### Searching among crystals of space group P6/mmm for a chosen volume per atom

Which of 10 crystals of space group P6/mmm reaches a volume per atom of 16.439 Å³, within 0.300 Å³? To answer this, I computed the volume per atom of one candidate at a time with PBEsol in Quantum ESPRESSO 7.5. The table below gives the known mean atomic mass of every candidate.

```
candidate  mean atomic mass (u)
YSc3B8                       26
NbGa2                        77
Mg3TiB8                      17
TiP2                         37
YPt6B2                      142
YGa2                         76
ScB2                         22
YAl2Ru3                      74
YP2                          50
LaIr3Si2                    129
```

I chose candidates using a trend seen in earlier results for crystals of space group P6/mmm: those with a higher mean atomic mass mostly also have a larger volume per atom.

The first candidate was YSc3B8, for which I obtained a volume per atom of 10.357 Å³. The result lies below the target, which calls for a higher mean atomic mass. I took NbGa2, at 77 u, and its calculation gave 15.690 Å³. Since the result is below the target, the next candidate was LaIr3Si2, with a higher mean atomic mass of 129 u. This gave 16.546 Å³. This crystal is therefore the one I was looking for.